We are looking for a crystal among 14 films with (010) faces whose net spin moment per atom is 1.14 μB to within 0.06 μB. The net spin moment per atom is calculated for one candidate after another, using PBEsol in SIESTA.

We begin with what earlier calculations tell us: the density of states near the Fermi level of every candidate, shown in the table below.

<table>
<tr><th>candidate</th><th>crystal structure</th><th>film</th><th>DOS within 0.2 eV of the Fermi level (states/eV per atom)</th></tr>
<tr><td>CoNiB(010)</td><td>Ima2</td><td>9.8 Å</td><td>0.957</td></tr>
<tr><td>FeCoNi(010)</td><td>Imm2</td><td>3.5 Å</td><td>1.536</td></tr>
<tr><td>NaCoO2(010)</td><td>Pmmn</td><td>6.5 Å</td><td>0.659</td></tr>
<tr><td>CoPt2Rh(010)</td><td>C2/m</td><td>6.7 Å</td><td>1.585</td></tr>
<tr><td>TaVO4(010)</td><td>Cmmm</td><td>6.7 Å</td><td>0.467</td></tr>
<tr><td>VMo2Si5Ge(010)</td><td>Cm</td><td>9.0 Å</td><td>0.609</td></tr>
<tr><td>Fe2Co2NiPt(010)</td><td>Amm2</td><td>7.3 Å</td><td>1.038</td></tr>
<tr><td>TiRuO4(010)</td><td>Cmmm</td><td>13.2 Å</td><td>0.547</td></tr>
<tr><td>Ni2Pd(010)</td><td>Immm</td><td>8.8 Å</td><td>1.686</td></tr>
<tr><td>Fe3Co5W2(010)</td><td>–</td><td>10 Å, W at the surface</td><td>1.268</td></tr>
<tr><td>Mn2GaB(010)</td><td>Pmn2_1</td><td>19.4 Å</td><td>0.597</td></tr>
<tr><td>FeNiF4(010)</td><td>Cmmm</td><td>13.4 Å</td><td>0.825</td></tr>
<tr><td>FeB4(010)</td><td>Pnnm</td><td>5.3 Å</td><td>0.435</td></tr>
<tr><td>MnCoP(010)</td><td>Pnma</td><td>3.4 Å</td><td>0.868</td></tr>
</table>

Earlier results for films with (010) faces show that those with a higher density of states near the Fermi level mostly have a larger net spin moment per atom. We used this to guide our choice of candidates.

First we calculate Fe3Co5W2(010), which gives 1.28 μB. The result is above the target. Following the rule of thumb, we turn to a lower density of states near the Fermi level and try Fe2Co2NiPt(010) (1.038 states/eV per atom), which gives 1.68 μB. Against the rule of thumb, Fe2Co2NiPt(010) takes us further from the target. The density of states near the Fermi level is clearly not the whole story, but the search goes on. Since we are above the target, we look for a lower density of states near the Fermi level. For NaCoO2(010) it is 0.659 states/eV per atom, and the result is 0.49 μB. The last two results define a straight line, which meets the target at a density of states near the Fermi level of about 0.866 states/eV per atom. Of the remaining candidates, MnCoP(010) with 0.868 states/eV per atom is nearest to this, and it gives 1.13 μB. This crystal is therefore the one we set out to find, with 1.14 μB as the target, and no further candidates needed checking.